# Crystals of three elements: search for a given mean nearest-neighbour distance

The question was which of 12 crystals of three elements has a mean nearest-neighbour distance of 2.103 Å, within 0.030 Å. We calculated the mean nearest-neighbour distance for one candidate at a time with r2SCAN in VASP. For each candidate, the mean atomic mass was known beforehand:

| candidate | mean atomic mass (u) |
|---|---|
| Zr5Hf3N8 (P3m1) | 68.98 |
| In2Ni3Cu3 (R-3m) | 74.54 |
| HfVO4 (P4/mmm) | 48.90 |
| Al3P2N (P3m1) | 26.15 |
| TaRuSb (half-Heusler) | 134.59 |
| Fe3SO6 (R3) | 29.56 |
| Ta2AlW (P4_2/mmc) | 143.18 |
| MgTiN2 (P3m1) | 25.05 |
| MgGeAs2 (I-42d) | 61.69 |
| Al4AsP3 (Cm) | 34.47 |
| GaInO3 (C2/m) | 46.51 |
| TiNbIr6 (P-6m2) | 161.76 |

Among crystals of three elements, a higher mean atomic mass had mostly gone with a larger mean nearest-neighbour distance in earlier results, and we chose candidates accordingly. We started with GaInO3, which gave 1.974 Å. The result fell short of the target, so we went to Zr5Hf3N8, whose mean atomic mass of 68.98 u is higher. It gave 2.274 Å. The last two results, on a straight line, pointed to a mean atomic mass of about 56.17 u. Among those left, MgGeAs2 (61.69 u) was nearest. Its result was 2.482 Å. The result for MgGeAs2 moved away from the target, against the rule of thumb, so the mean atomic mass was not all that counted. The search went on. Since the result was too high, we chose HfVO4, with a lower mean atomic mass (48.90 u). Its result was 2.099 Å. The target was met by HfVO4 at 2.099 Å.